# Search over share of Zr replaced by Ti for a target refractive index of Zr2N2O (I4/mmm)

The aim is a refractive index of 2.54 for Zr2N2O (I4/mmm), within 0.02, and the share of Zr replaced by Ti needed for it is determined by calculation (r2SCAN, the unnamed code). Only the settings 0, 25, 50 and 75 % are available for the runs.

A first run was made at 75 %, giving 2.67. As the value from the first run, made at the edge of the available settings, was too high, only settings on one side are left to be considered. The run with 25 % gives 2.41. A straight line through the last two runs reaches the target at about 50 %. The nearest available setting, 50 %, was run next and gave 2.54. The tolerance is met, so the search is ended here.

The runs reported so far are collected in the following table, in the order in which they were made.

```
share replaced (%)  long-wavelength refractive index
75                                              2.67
25                                              2.41
50                                              2.54
```